MgZnTe2 (P3m1): setting band gap by biaxial strain in the (0001) plane

Goal: find the biaxial strain in the (0001) plane at which the band gap of MgZnTe2 (P3m1) reaches 1.491 eV, within 0.009 eV. Calculations with PBE+D3 in VASP. Only -2.4, -1.2, 0, +1.2 and +2.4 % are open for calculation.

Starting at 0 %: 1.439 eV. Too low, and the direction is not yet known. Second run at +2.4 %: 1.240 eV. Direction reversed. Run at -1.2 % returns 1.485 eV. 1.485 eV at -1.2 % is within tolerance. Search closed after three runs.